## Screening films that contain ruthenium for a given net spin moment per atom

The task is to find, among 10 films that contain ruthenium, a crystal with a net spin moment per atom of 0.58 μB, within 0.02 μB. We calculate the net spin moment per atom for one candidate after another, with PBEsol in VASP. Earlier calculations provide the density of states near the Fermi level of every candidate, which we collect here.

```
candidate	crystal structure	film	DOS within 0.2 eV of the Fermi level (states/eV per atom)
Co2Rh2Ru(110)	I4/mmm	7.5 Å	1.4
NiCu4Ru2(001)	–	8 Å, Ru at the surface	1.3
CoRu3(100)	Imm2	8.0 Å	1.4
Al6Co2NiRu3(10-10)	P-3m1	7.1 Å	0.8
CoRuSiGe(001)	P2_1	4.7 Å	0.9
CoNiRu(001)	P2_1/m	12.3 Å	1.7
ScTaFeRu(110)	P4mm	4.4 Å	1.3
Fe2RuPb(110)	Heusler	6.5 Å	1.2
Co3PdRu3Si3Ge2(100)	–	14 Å, Pd at the surface	0.8
Ni4Pt3Ru2(001)	–	12 Å, Ru at the surface	1.7
```

The choice is guided by what earlier results show for films that contain ruthenium. Within this group, a higher density of states near the Fermi level mostly comes with a larger net spin moment per atom.

For CoRu3(100), the first crystal we calculate, the net spin moment per atom is 0.30 μB. That lies below the target, so we look for a higher density of states near the Fermi level. The choice is CoNiRu(001), whose density of states near the Fermi level is 1.7 states/eV per atom, and the result is 0.58 μB. This crystal is the one we were looking for, so the search ends here.